The question is which of 9 sheets that contain tellurium has an ionisation energy of 5.298 eV, within 0.020 eV. The ionisation energy is calculated with HSEsol in VASP, one candidate at a time. The atomic positions and cell shapes had been optimized beforehand with rev-vdW-DF2. Earlier calculations give the band gap for each candidate, as shown below.

| candidate | form | band gap (eV) |
|---|---|---|
| GeSnSb4Te8 | 2 layers | 0.6 |
| CrGeTe3 | 2 layers | 0.9 |
| GeBi2Te4 | 2 layers | 1.0 |
| SnTe | 3 layers | 0.2 |
| SnSb2Te4 | single layer | 0.8 |
| WTe2 | 3 layers | 1.3 |
| PbSb2Te4 | parallel, Te over Sb | 0.7 |
| Mo2Te3Se | 2 layers | 1.3 |
| MoTe2 | turned 180°, Te over Te | 1.6 |

In earlier results for sheets that contain tellurium, the band gap and the ionisation energy mostly rise together, and this relation guided which candidate came next.

The search begins with GeSnSb4Te8, which gives 4.820 eV. Since the value falls short of the target, the next candidate is WTe2, whose band gap is larger at 1.3 eV. Its result is 5.046 eV. This is too low, so a crystal with a larger band gap is taken next: MoTe2, with a band gap of 1.6 eV. It gives 5.304 eV. This crystal is therefore the one that was sought, and the search ended there.